We determine at what biaxial strain in the (010) plane the volume per atom of SiCO4 (P2) comes to 9.839 Å³ within a tolerance of 0.020 Å³. The calculations are carried out with CHGNet 0.3.0 in the chgnet package. Within the present set of calculations, the setting can take only the values -3.6, -2.4, -1.2 and 0 %, and values in between are not accessible.

We begin at 0 %, where the calculation yields 9.992 Å³.

As the current result is too high and stretching a crystal usually gives it more volume, the search continues on the side this indicates, with −1.2 %. That run gives 9.845 Å³.

The target of 9.839 Å³ is thus met within the tolerance, which concludes the search.